Question: at what strain along [0001] under uniaxial stress is the density of CuAuSn2 (P-3m1) equal to 10.190 g/cm³, within 0.010 g/cm³? Method: PBEsol calculations with GPAW 26.7.0. The choice is limited to -3, -1.5, 0, +1.5 and +3 %, the only settings at which runs can be made.

The search begins at -3 %, which gives 10.316 g/cm³. The current value is too high. Since stretching a crystal usually lowers its density, we choose 0 %, and the result is 10.183 g/cm³. The result is within the tolerance, so no more runs are needed. The search took two runs. An interpolation between the runs puts exactly 10.190 g/cm³ at about -0.16 %.